For MoSi2 (I4/mmm) I look for the pressure that brings the minimum optical phonon frequency to 312.86 cm⁻¹ within 2.00 cm⁻¹. The runs are PET-OMAD-S calculations done in UPET 0.3.1. Only the settings 0, 5, 10 and 15 GPa are open to calculation.

Beginning with 0 GPa, I get 274.13 cm⁻¹.

The first run used a setting at one end of the available range, and its result was too low. Only the settings on one side of it are left, so I run 5 GPa next. It gives 287.93 cm⁻¹.

The linear estimate through the last two points is 14.0 GPa. Taking the nearest available setting, 15 GPa, I obtain 312.95 cm⁻¹.

This is within the tolerance, so I stop here.